Goal: find among 9 crystals that contain lithium a crystal whose formation energy is -0.7389 eV/atom, within 0.0600 eV/atom. Each candidate was calculated separately with N12 in VASP.

Values of mean nearest-neighbour distance for all candidates were available from earlier calculations:

| candidate | mean nearest-neighbour distance (Å) |
|---|---|
| LiGa2AgSe4 (I-4) | 2.46 |
| LiGaSe2 (I-42d) | 2.44 |
| LiAlCd2Se4 (I-42m) | 2.47 |
| LiCu2SbS4 (I-42m) | 2.31 |
| LiIn3P2Te2 (P-4m2) | 2.61 |
| Sr2LiRuO6 (I4/m) | 2.03 |
| Li2O (rutile) | 1.88 |
| Ba2LiRuO6 (Fm-3m) | 2.09 |
| Ca2LiRuO6 (I4/m) | 1.98 |

The choice followed earlier results for crystals that contain lithium, in which a larger mean nearest-neighbour distance was mostly accompanied by a higher formation energy.

For LiGaSe2, the first candidate, the result was -0.8466 eV/atom. Since the result was too low, we chose LiAlCd2Se4, with a larger mean nearest-neighbour distance (2.47 Å). Its result was -0.7375 eV/atom. That matched the target of -0.7389 eV/atom, and no further crystals were checked.